Solution: the biaxial strain in the (11-20) plane needed for a given mean nearest-neighbour distance of PtSb (NiAs type)

Problem: find the biaxial strain in the (11-20) plane for which the mean nearest-neighbour distance of PtSb (NiAs type) is 2.765 Å, within 0.003 Å. Method: calculations with PBE, carried out in VASP 6.6.1. Only the settings -2, -1, 0, +1 and +2 % are available for the runs, so the answer has to be one of these.

At 0 %, the first calculation gives 2.787 Å.

It is known that stretching a crystal usually moves its atoms apart. Since the value so far is too high, this points the search toward -1 %, and that setting gives 2.767 Å. That result is close enough to 2.765 Å, and the search stops after two runs.